Among 14 films with (010) faces that contain gold, we look for one that reaches a density of states near the Fermi level of 1.152 states/eV per atom, within 0.020 states/eV per atom, calculating each candidate with PBEsol in VASP. Earlier calculations provide the following values of the mean nearest-neighbour distance for the candidates.

| candidate | crystal structure | film | mean nearest-neighbour distance (Å) |
|---|---|---|---|
| LaAu(010) | Cmcm | 5.7 Å | 3.0347 |
| AgAu(010) | Pmmn | 6.1 Å | 2.8384 |
| In2AuSn2(010) | Fmm2 | 7.3 Å | 3.0175 |
| In3AuSn(010) | Cm | 3.5 Å | 2.8936 |
| Ca3Au(010) | Pnma | 9.7 Å | 2.9849 |
| AgAu2(010) | Immm | 6.1 Å | 2.8465 |
| NiCu3Au2(010) | – | 11 Å, Au at the surface | 2.4969 |
| AuSe(010) | C2/m | 3.8 Å | 2.4203 |
| In4AuPdSb4(010) | C222 | 17.7 Å | 2.7916 |
| Mn3AuPd2(010) | Cmmm | 12.0 Å | 2.6772 |
| CuAuTe(010) | Cmcm | 4.4 Å | 2.5415 |
| CuAuSn2(010) | Imm2 | 5.3 Å | 2.6395 |
| AuPdSn8(010) | C222 | 11.5 Å | 2.7708 |
| CuAuSn8(010) | C222 | 5.8 Å | 2.7209 |

Earlier results for films with (010) faces that contain gold guide the search. In these crystals, the density of states near the Fermi level is mostly higher when the mean nearest-neighbour distance is larger.

For Ca3Au(010), the first candidate, the calculated density of states near the Fermi level is 0.909 states/eV per atom. A larger mean nearest-neighbour distance should raise the value, so we try LaAu(010) (3.0347 Å) and find 1.139 states/eV per atom. So the search ends here, with the crystal it looks for.